### Choice of biaxial strain in the (10-10) plane for a target in-plane stress of B6P (R-3m)

We search for the biaxial strain in the (10-10) plane that brings the in-plane stress of B6P (R-3m) to 4.5 GPa, within 1.0 GPa, using PBEsol calculations in VASP 6.6.1. Runs can be made at -2, -1, +1 and +2 % and at no other settings.

The run at -2 % comes first and gives -10.2 GPa. The result so far is too low. The search continues on the side indicated by the fact that more stretching needs more tensile stress, with -1 % giving -4.9 GPa.

A straight line through the last two runs reaches the target at about +0.8 %. The nearest available setting, +1 %, gives 4.8 GPa. This lies within the tolerance, and the search is complete.